**Which strain along [0001] under uniaxial stress gives Si2GeC (P3m1) the wanted volume per atom**

Calculations with LDA in CP2K 2026.2 serve to determine the strain along [0001] under uniaxial stress at which Si2GeC (P3m1) reaches a volume per atom of 14.445 Å³, within 0.010 Å³. The accessible settings are limited to -3.6, -2.4, -1.2 and 0 %, and no intermediate values can be run.

The first run, at -3.6 %, gives 14.345 Å³.

So far the result is too low, and stretching a crystal usually gives it more volume. This points to -2.4 % as the next setting, which yields 14.448 Å³.

This is within the tolerance of the target, and the search ends.

By interpolation, the setting for exactly 14.445 Å³ is about -2.43 %.